## Tuning the band gap of SrSnBr4 (P4/nmm) through the pressure

The aim is to find the pressure at which the band gap of SrSnBr4 (P4/nmm) reaches 2.62 eV, within 0.02 eV. Calculations with r2SCAN+rVV10 in the unnamed code are used to answer this. Only the settings 0, 1, 2, 3 and 4 GPa were available for the runs.

We start at 0 GPa, where the calculation yields 2.85 eV. The opening run sat at one end of the available settings, and the value it produced was too high. The remaining candidates all lie on one side, so 2 GPa comes next. Its result is 2.68 eV. A straight line through the last two runs reaches the target at about 2.7 GPa. The nearest available setting is 3 GPa, which gives 2.62 eV. With 2.62 eV at 3 GPa, the target of 2.62 eV is met. The search took three runs.